This search looks for the pressure that gives HgO2 (Pa-3) a density of 9.77 g/cm³, within 0.05 g/cm³. All runs use r2SCAN in the unnamed code. Calculations can be done for 0, 5, 10 and 15 GPa and for no other settings.

The first run is at 0 GPa. It gives 9.35 g/cm³.

The value so far is too low. It is known that pressure raises the density. So the next setting is 10 GPa. It gives 10.12 g/cm³.

By a straight line through the last two results, the target lies near 5.5 GPa. 5 GPa is the closest setting available. It yields 9.77 g/cm³.

This is close enough. The search is complete after three runs.